This brief records a search among 12 crystals of space group P-4m2 for an estimated Vickers hardness of 6.1 GPa (tolerance 0.5 GPa). Each candidate is calculated in turn with UPET at the PET-OMAD-S level. Values of the bulk modulus, known from earlier calculations, are listed for all candidates below.

| candidate | bulk modulus (GPa) |
|---|---|
| GaAl3N4 | 191.3 |
| Al3GaSb4 | 47.4 |
| Al4AsP3 | 78.9 |
| SiC3 | 271.2 |
| Si7Ge | 85.1 |
| GaInN2 | 152.2 |
| AlGa3Sb4 | 48.2 |
| InBSb2 | 61.9 |
| GaBSb2 | 69.2 |
| AlGa2InAs4 | 61.7 |
| InAlSb2 | 46.4 |
| In4AsP3 | 62.3 |

Earlier results for crystals of space group P-4m2 show that those with a higher bulk modulus mostly also have a higher estimated Vickers hardness. This relation guides the choice of the next candidate.

The first candidate is In4AsP3, with an estimated Vickers hardness of 4.5 GPa. The last value being too low, Al4AsP3 follows, with a higher bulk modulus of 78.9 GPa. It returns 6.2 GPa. This candidate satisfies the target within the tolerance, which completes the search after two runs.